Calculations with PET-OMat-S in UPET 0.3.1 are used to determine the share of Ga replaced by In at which the lattice parameter a of Ga2AsN (P-4m2) equals 3.872 Å, within 0.020 Å. Calculations are available only at the following settings: 0, 25, 75 and 100 %.

Starting at 100 %, the calculation returns 3.947 Å.

The first run used the extreme setting at one end of the available range, and its value was already too high. Only settings on one side of it could therefore bring the value down, and the next run used 75 %, which gave 3.870 Å. This lies within the tolerance of the target value, and the search ends here.